Selecting from crystals that contain germanium by effective electron mass

The question is which of 14 crystals that contain germanium has an effective electron mass of 0.14 mₑ within 0.01 mₑ. To answer it, we calculate the effective electron mass with vdW-DF-cx in SIESTA 5.4.2, taking the candidates one by one. All crystal structures had first been relaxed with PBEsol, and the calculations were then carried out on those structures. Each candidate's band gap is already available from earlier calculations, and the table below sets these values out.

| candidate | structure | band gap (eV) |
|---|---|---|
| HfGeO4 | Cmmm | 1.5 |
| TiGe2SnO6 | P4/mmm | 1.5 |
| SiGe4SnN8 | Pm | 1.9 |
| HfSi2Ge2Sn3O16 | Pmm2 | 1.6 |
| Y2SiGeO7 | Cm | 4.5 |
| Ge3Sn3N8 | R3 | 0.7 |
| Cs2GePbI6 | Fm-3m | 0.7 |
| Zn2GeSnO6 | R3 | 1.4 |
| Si3Ge3N8 | R3 | 3.1 |
| MgGeN2 | Pna2_1 | 2.9 |
| Ge2SnO6 | C2 | 2.7 |
| Al4GeO8 | C2/m | 3.8 |
| SiGeSn2O8 | I-4 | 1.5 |
| SiGeO4 | C2/m | 2.8 |

Since earlier results for crystals that contain germanium mostly pair a larger band gap with a larger effective electron mass, we can use the band gap to steer the search among these candidates.

We start with Ge2SnO6, whose effective electron mass comes out as 0.48 mₑ. As the last result is too high, we pick Ge3Sn3N8, whose band gap of 0.7 eV is smaller, and find 0.14 mₑ. Since this is within the tolerance of the target, this crystal is the one we were looking for.